Among 10 crystals of space group Cm, one is sought whose volume per atom lies within 0.600 Å³ of 22.846 Å³. Candidates are calculated one after the other, using PBEsol in VASP.

The table below gives the known mean atomic mass of every candidate.

```
candidate	mean atomic mass (u)
TiTa2PbSe8	104
AlGa2Cd3As3Se3	80
MgZnAu2Pt8	170
ZrSnPb2S6	82
HfSi2GePb2N8	60
LuGa3O6	48
YSc4Ga2N7	36
Al4Sb2AsP	57
Mg2Zn3CdO6	38
AlGa3As2N2	52
```

Earlier results for crystals of space group Cm show that a higher mean atomic mass mostly goes with a larger volume per atom. This guides the choice of candidates.

Al4Sb2AsP is calculated first. It gives 25.209 Å³. The result is above the target. The next candidate should have a lower mean atomic mass. LuGa3O6, at 48 u, gives 11.621 Å³. Linear estimate from the last two results: mean atomic mass of about 55 u. Nearest remaining candidate: AlGa3As2N2, at 52 u. Result: 16.578 Å³. Search closed without a match after three runs. The results so far and the search rule put the wanted mean atomic mass between 52 u and 57 u. No untried candidate has a mean atomic mass in that interval. The closest result was that of Al4Sb2AsP, at 25.209 Å³.